## Adjusting biaxial strain in the (11-20) plane to reach a given strain normal to the plane in Zn2In2CdO6 (R3m)

For Zn2In2CdO6 (R3m), the biaxial strain in the (11-20) plane giving a strain normal to the plane of −0.808 %, within 0.200 %, is located through SevenNet-l3i5 calculations in SevenNet. Runs are possible only at -1.6, -0.8, +0.8 and +1.6 %.

The first run, at −1.6 %, gives 1.836 %. The value is too high. Since a crystal that is stretched in a plane usually gets thinner across it, the next run uses +0.8 %, which gives −0.859 %. This is close enough to −0.808 %. The search is complete. An interpolation between runs puts the exact value of −0.808 % near +0.755 %.